The ionisation energy of Ga2In2AsP3 (R3m) is to be brought to 5.43 eV, within 0.02 eV, by choosing the thickness of a film with (11-20) faces. Each run is a PBE calculation in VASP. We may carry out runs at 4.1, 6.1, 8.2 and 10.2 Å and at no intermediate or additional settings.

A first calculation at 10.2 Å yields 5.09 eV. Since the first run was already at an end of the range and came out too low, all remaining settings lie on one side. 6.1 Å is next and gives 5.21 eV. Continuing in the same direction, at 4.1 Å the result is 5.44 eV. That lies within the tolerance, and the search is complete after three runs.